Setting the biaxial strain in the (001) plane to get the target density for Ti5C2N3 (C2/m)

I wanted to find the biaxial strain in the (001) plane at which Ti5C2N3 (C2/m) has a density of 5.11 g/cm³ (tolerance 0.01 g/cm³), so I ran VASP with r2SCAN at several settings. Any run I do has to be at one of 0, +0.5, +1 and +1.5 %, as no other settings are possible.

At 0 %, the first result was 5.19 g/cm³.

The last result was too high, and since stretching a crystal usually lowers its density, +1 % was the sensible next setting. That run gave 5.11 g/cm³. This meets the target of 5.11 g/cm³ within the tolerance, and I ended the search after two runs.